**Tuning the band gap of ZrHfO4 (I4_1/a) by biaxial strain in the (001) plane**

The aim is to find the biaxial strain in the (001) plane at which the band gap of ZrHfO4 (I4_1/a) reaches 4.514 eV, within 0.050 eV. This is determined with r2SCAN calculations in VASP. The calculations used crystal structures relaxed with PBEsol. Runs are available at 0, +1.5, +3 and +4.5 % and at no intermediate or further settings.

At +4.5 %, the first calculation gives 3.920 eV.
The first run used a setting at one end of the available range, and the result was too low. Only settings on one side are therefore left, and +3 % was run next. It gave 4.209 eV.
The straight line through the two most recent results crosses the target at about +1.4 %. At +1.5 %, the nearest setting available, the result is 4.524 eV.
This is within the tolerance, so the search ends after three runs.